The target was a minimum direct gap of 4.364 eV, within 0.020 eV, for MgZnCl4 (C2/m), to be reached by choosing the biaxial strain in the (100) plane. The calculations were done with PBE+D3(BJ) in GPAW. The settings open to the runs were limited to 0, +1.2, +2.4 and +3.6 %.

The search began at 0 %, which gave 4.540 eV. Because the first run had already used an extreme setting and its value was too high, the search could only move in one direction. The next run used +1.2 %, which gave 4.372 eV. The result matched the target of 4.364 eV within the tolerance, and no further runs were made.